**Controlling the density of Ti4Al3Ga (Pmmm) by biaxial strain in the (010) plane**

Calculations with PBE in the unnamed plane-wave code serve to find the biaxial strain in the (010) plane that brings the density of Ti4Al3Ga (Pmmm) to 4.353 g/cm³, to within 0.004 g/cm³. Calculations are available only at 0, +0.5, +1 and +1.5 %, so the answer must be chosen from these settings.

At +1.5 %, the starting point, the result is 4.324 g/cm³. It is known that stretching a crystal usually lowers its density. The present value is too low, so the search moves to +0.5 % and obtains 4.381 g/cm³. A straight line through the last two runs reaches the target near +0.99 %. The nearest available setting, +1 %, gives 4.353 g/cm³. This agrees with the target of 4.353 g/cm³ within the tolerance, so the search ends after three runs.